### Dependence of the mean nearest-neighbour distance of HfSnSe2S2 (P3m1) on biaxial strain in the (0001) plane

This section determines, by rev-vdW-DF2 calculations in Quantum ESPRESSO, the biaxial strain in the (0001) plane for which the mean nearest-neighbour distance of HfSnSe2S2 (P3m1) is 2.6280 Å, within 0.0010 Å. Calculations can be carried out only at the following settings: -1, 0, +1 and +2 %.

The search begins at 0 %, where the result is 2.6364 Å.

At this stage the result was too high. It is known that stretching a crystal usually moves its atoms apart. Accordingly, the search moved to -1 %, where the calculated value was 2.6275 Å.

This result lies within the tolerance, and the search ended.

By interpolation between the calculated points, the setting for exactly 2.6280 Å is about -0.94 %.